# Screening crystals that contain arsenic for a target Debye temperature

Which of 10 crystals that contain arsenic has a Debye temperature of 261 K, within 8 K? The Debye temperature is calculated with PET-MAD-S 1.6 in UPET, one candidate at a time. Already available for every candidate is its mean atomic mass:

```
candidate,mean atomic mass (u)
In4AsP2N (P-42m),76
GaIn2As2N (I-4m2),77
Ga2In2SbAsP2 (P1),78
Al2GaAs3 (P3m1),58
Al4SbAsP2 (R3m),46
Tl2SnAs2S6 (P-3),79
Al4As3P (Cm),45
In2BiAs (P-4m2),128
AlGa5As3P3 (Pm),58
In3SbAs2 (P2/m),103
```

In earlier results for crystals that contain arsenic, mean atomic masses and Debye temperatures mostly move in opposite directions: a higher mean atomic mass, a lower Debye temperature. The selection follows this trend.

Starting with GaIn2As2N, the Debye temperature comes out at 299 K. Above the target. Next is Tl2SnAs2S6, whose mean atomic mass is higher at 79 u, with a result of 191 K. The value falls short of the target, so the next candidate has a lower mean atomic mass. Ga2In2SbAsP2, at 78 u, gives 284 K. After three runs, the search ends without a match. The results so far and the search rule place the wanted mean atomic mass between 78 u and 79 u, but none of the untried candidates falls in that range. The closest result was that of Ga2In2SbAsP2, at 284 K.